**Matching a wanted ionisation energy within a set of films with (010) faces**

We looked for a crystal with an ionisation energy of 5.4 eV, within 0.1 eV, among 11 films with (010) faces. Each candidate was calculated in turn with PBE in GPAW. The band gap of each candidate was known from earlier calculations and is listed in the following table.

```json
[
  {"candidate": "Cd3Te2Se(010)", "crystal structure": "Imm2", "film": "6.9 Å", "band gap (eV)": 1.5},
  {"candidate": "Ge2Sn2C(010)", "crystal structure": "Cm", "film": "5.9 Å", "band gap (eV)": 0.4},
  {"candidate": "LiInSe2(010)", "crystal structure": "Pna2_1", "film": "17.1 Å", "band gap (eV)": 1.7},
  {"candidate": "Zr2SnO6(010)", "crystal structure": "–", "film": "8 Å, Sn at the surface", "band gap (eV)": 1.7},
  {"candidate": "BeCd2Se2S(010)", "crystal structure": "Imm2", "film": "18.4 Å", "band gap (eV)": 1.2},
  {"candidate": "NaNO2(010)", "crystal structure": "Imm2", "film": "5.5 Å", "band gap (eV)": 2.6},
  {"candidate": "GeSe2(010)", "crystal structure": "Fdd2", "film": "10.1 Å", "band gap (eV)": 1.0},
  {"candidate": "In5As2P3(010)", "crystal structure": "Cm", "film": "6.4 Å", "band gap (eV)": 0.6},
  {"candidate": "Pb5Se2S3(010)", "crystal structure": "Immm", "film": "12.2 Å", "band gap (eV)": 1.2},
  {"candidate": "LiAg3Br4(010)", "crystal structure": "C2/m", "film": "4.1 Å", "band gap (eV)": 2.7},
  {"candidate": "ZrHfSO3(010)", "crystal structure": "–", "film": "10 Å, S at the surface", "band gap (eV)": 2.4}
]
```

Among films with (010) faces, a larger band gap had mostly gone with a higher ionisation energy in earlier results. The choice of candidates followed this trend.

The search began with Ge2Sn2C(010), which gave 4.3 eV.

The value lay below the target. The next candidate therefore had a larger band gap: Cd3Te2Se(010), with 1.5 eV, which gave 5.4 eV.

With this, the crystal in question had been found, and the search concluded.